The task is to find, among 16 films that contain tellurium, one with an ionisation energy of 5.396 eV, within 0.060 eV. Candidates are calculated one after another with LDA in SIESTA. The structures were not relaxed with the method used for these calculations. They come from an earlier relaxation with PBE.

For each candidate, the band gap is available from earlier calculations:

| candidate | crystal structure | film | band gap (eV) |
|---|---|---|---|
| Cd2HgTe2Se(010) | Imm2 | 4.6 Å | 1.69 |
| Zn2Hg3Te3Se2(11-20) | R3m | 6.7 Å | 1.23 |
| SnTe(110) | rock salt | 13.6 Å | 0.46 |
| ZnHg2Te2Se(100) | I-4m2 | 4.5 Å | 1.44 |
| Rb2TeCl6(111) | Fm-3m | 12.2 Å | 2.59 |
| ZnTe(11-20) | wurtzite | 6.5 Å | 2.26 |
| PtTeSe(11-20) | P3m1 | 3.9 Å | 0.57 |
| AuGe2SbTe5(11-20) | P3m1 | 4.2 Å | 0.26 |
| MgCd2Te3(11-20) | P3m1 | 7.0 Å | 1.76 |
| Mg4Te3Se(010) | Cm | 9.0 Å | 2.54 |
| MgCd3HgTe5(100) | Imm2 | 4.7 Å | 1.89 |
| Pb6Te2SeS3(110) | P2/m | 7.6 Å | 0.67 |
| Zn5TeSe4(100) | I-4m2 | 4.1 Å | 2.24 |
| ZnCd4Te5(100) | Imm2 | 6.9 Å | 1.57 |
| HgTe(10-10) | P3_221 | 6.9 Å | 0.83 |
| MgCdTe2(11-20) | P3m1 | 7.0 Å | 2.17 |

For films that contain tellurium, earlier results suggest that the ionisation energy is mostly higher where the band gap is larger. We use this as a guide. First, MgCd2Te3(11-20) is calculated, with a result of 5.619 eV. This is too high, so we move to a crystal with a smaller band gap: ZnHg2Te2Se(100), with 1.44 eV. It gives 5.482 eV. A linear estimate from the last two results places the target near a band gap of 1.24 eV. The nearest remaining candidate is Zn2Hg3Te3Se2(11-20) (1.23 eV), which yields 5.405 eV. This crystal meets the target within the tolerance, and no further candidates need to be checked.